Screening crystals that contain silicon by volume per atom

We want to find, among 13 crystals that contain silicon, a crystal whose volume per atom is 14.3 Å³, allowing 0.6 Å³. The volume per atom is calculated for one candidate after another with PBEsol in the unnamed code.

The table below lists the known mean atomic mass of each candidate.

| candidate | mean atomic mass (u) |
|---|---|
| Si3SnO8 (C2/m) | 27.6 |
| BaSi2 (R-3m) | 64.5 |
| HfTaSi2 (R-3m) | 103.9 |
| Ti2NbMoSi4 (Pmm2) | 49.6 |
| Mg4HfSiO8 (F-43m) | 30.8 |
| Co4SiGe3 (R3) | 60.2 |
| Ti2SiN (R3m) | 34.5 |
| Pd2Ir2SiGe (P-6m2) | 116.3 |
| VReSi4 (C2/m) | 58.2 |
| Zr2HfSi3O12 (P2) | 35.4 |
| Ni3PtSi4 (Pm) | 60.4 |
| SrCd2Si2 (P-3m1) | 73.7 |
| SiGe2SnO8 (Immm) | 35.0 |

We are guided by earlier results for crystals that contain silicon, in which those with a higher mean atomic mass mostly show a larger volume per atom.

The first candidate is HfTaSi2, and its volume per atom comes out as 17.5 Å³.

Too high. The next candidate, SrCd2Si2, has a lower mean atomic mass of 73.7 u and gives 24.4 Å³.

The result for SrCd2Si2 moved away from the target, against the rule of thumb, so the mean atomic mass is not all that counts. We continue with the search. We are above the target, so we move to a lower mean atomic mass and take Si3SnO8 (27.6 u). The result is 8.8 Å³.

The straight line through the two most recent results meets the target at a mean atomic mass near 43.9 u. So Ti2NbMoSi4 is next, at 49.6 u, and it gives 14.9 Å³.

With this crystal the target of 14.3 Å³ is met, and the search ends after four runs.